## Finding the pressure that gives La2TiRuO6 (Fm-3m) a chosen band gap

For La2TiRuO6 (Fm-3m), the question is which pressure brings the band gap to 1.77 eV, within 0.01 eV. Runs with PBE0 in VASP settle it. The structures used here are not relaxed with the present method but had been relaxed earlier with LDA. We are restricted to the settings 0, 5, 10 and 15 GPa, since these are the only ones for which calculations can be run.

We begin at 0 GPa and obtain 1.81 eV.

The first run used a setting at one end of the available range, and its value came out too high. Only the settings on one side of it therefore remain, and the next is 5 GPa, which gives 1.77 eV.

With 1.77 eV at 5 GPa the target is met, and the search ends after two runs.